## Looking through crystals of two elements for a set value of cohesive energy

Our target is a cohesive energy of 5.6 eV/atom, within 0.1 eV/atom, among 8 crystals of two elements. The cohesive energy is calculated one crystal at a time with PBE in the unnamed plane-wave code. Earlier calculations give us the volume per atom of every candidate, listed below.

<table>
<tr><th>candidate</th><th>volume per atom (Å³)</th></tr>
<tr><td>InN (zinc blende)</td><td>16.09</td></tr>
<tr><td>ZnS (P6_3mc)</td><td>20.16</td></tr>
<tr><td>BiTe (R-3m)</td><td>33.67</td></tr>
<tr><td>TeO2 (P2_12_12_1)</td><td>15.93</td></tr>
<tr><td>TiS2 (Fd-3m)</td><td>19.79</td></tr>
<tr><td>MoP (P-6m2)</td><td>14.54</td></tr>
<tr><td>AlSb (zinc blende)</td><td>30.16</td></tr>
<tr><td>GaAs (Pa-3)</td><td>21.86</td></tr>
</table>

Earlier results give a guide for crystals of two elements: when the volume per atom is larger, the cohesive energy is mostly lower.

Our first calculation, for GaAs, gives 3.0 eV/atom. Below the target, so we choose MoP, whose volume per atom of 14.54 Å³ is smaller, and obtain 5.6 eV/atom. That matches 5.6 eV/atom within the tolerance, so this crystal is our answer.